The biaxial strain in the (001) plane that brings the volume per atom of Li7Mn4CoO12 (C2) to 8.48 Å³ ± 0.02 Å³ is sought, using PBEsol in VASP. Calculations can be set up at -1, 0, +1 and +2 % and at no other settings.

Starting at -1 % gives 8.22 Å³. Stretching a crystal usually gives it more volume. As the value is too low, +1 % is the next setting to try. It gives 8.48 Å³. With this result inside the tolerance, the search ends. It took two runs.